At which biaxial strain in the (0001) plane does the in-plane stress of GaN (wurtzite) reach 3.92 GPa, within 0.90 GPa? Calculations with PET-MAD-S 1.6 in UPET 0.3.1 answer this. Only the values -2, -1, +1 and +2 % can be sampled in the calculations.

The first run, at -1 %, gives -4.50 GPa.

The value so far is too low. We know that more stretching needs more tensile stress. The next run therefore used +2 %. It gave 7.89 GPa.

The last two runs, joined by a straight line, point to about +1.0 %. At +1 %, the nearest available setting, the result is 4.07 GPa.

This value is close enough to the target. The search is complete after three runs.